## Setting the volume per atom of TaVN2 (Amm2) by adjusting the biaxial strain in the (001) plane

At what biaxial strain in the (001) plane does TaVN2 (Amm2) get a volume per atom of 9.89 Å³, within 0.02 Å³? Calculations with r2SCAN in VASP answer that. Runs were only possible at -0.8, 0, +0.8 and +1.6 %, so the answer is limited to those points.

At 0 %, the first calculation comes out at 9.78 Å³. Here the physics helps: stretching a crystal usually gives it more volume. With the current value too low, the search moves to +1.6 %, giving 10.01 Å³. Drawing a straight line through the last two points puts the target near +0.77 %. At +0.8 %, the closest setting available, the result is 9.89 Å³. Close enough: the result is within tolerance, and three runs were needed in total.

For reference, this table lists every run from the steps above, in order.

| strain (%) | volume per atom (Å³) |
|---|---|
| 0 | 9.78 |
| 1.6 | 10.01 |
| 0.8 | 9.89 |